### Finding the strain along [100] under uniaxial stress for a set transverse strain in Hf2TiTaSi4 (Pmmm)

At which strain along [100] under uniaxial stress does the transverse strain of Hf2TiTaSi4 (Pmmm) come to 0.42 %, within 0.05 %? Calculations with PBEsol in VASP answer this. Runs are possible at -1.5, -0.75, +0.75 and +1.5 % only.

The first run, at +1.5 %, gives -0.51 %. The value so far is too low. Since a crystal that is stretched in one direction usually shrinks across it, the search moves to +0.75 %, which gives -0.26 %.

By a linear estimate from the last two runs, the target lies at about -1.29 %. At the nearest setting, -1.5 %, the result is 0.53 %. Since the results at -1.5 % and +0.75 % bracket the target, the search continues at -0.75 %, between the two. This gives 0.27 %. No available setting meets the target of 0.42 %. It lies between the results for the neighbouring settings -1.5 % and -0.75 %, neither of which comes close enough. The nearer one, -1.5 %, gives 0.53 %, and linear interpolation places the target near -1.18 %.